## Searching crystals of space group C2/m for a given maximum zone-centre phonon frequency without LO shift

The question is which of 13 crystals of space group C2/m has a maximum zone-centre phonon frequency without LO shift of 681.58 cm⁻¹, within 30.00 cm⁻¹. I calculated the maximum zone-centre phonon frequency without LO shift with MACE-MPA-0+D3(BJ) in MACE, one candidate at a time.

For each candidate, the mean atomic mass is already available:

| candidate | mean atomic mass (u) |
|---|---|
| Sr2TaBiO6 | 66 |
| YTaO4 | 56 |
| Ge3As2P | 66 |
| Y2Sc3N5 | 38 |
| MgGeO3 | 29 |
| Bi4Sb2Te9 | 149 |
| LiBiBr4 | 89 |
| CuPH2O2 | 21 |
| Mg4ZrTiO8 | 26 |
| Sr2ZrHfO6 | 54 |
| YGaO3 | 41 |
| RbK5I6 | 87 |
| CuAsBr4 | 76 |

For crystals of space group C2/m, earlier results suggest that those with a higher mean atomic mass mostly have a lower maximum zone-centre phonon frequency without LO shift. That helps narrow down which candidate to try. The first candidate is Bi4Sb2Te9, and its maximum zone-centre phonon frequency without LO shift comes out at 165.07 cm⁻¹. Since the result is below the target, I picked a crystal with a lower mean atomic mass, LiBiBr4 with 89 u, and got 249.68 cm⁻¹. The value falls short, so the search moves to a lower mean atomic mass. Ge3As2P, with 66 u, comes out at 323.30 cm⁻¹. That's too low, so next is a crystal with a lower mean atomic mass: YGaO3, at 41 u. It gives 685.03 cm⁻¹. This one meets the target of 681.58 cm⁻¹, so the search ends here after four runs.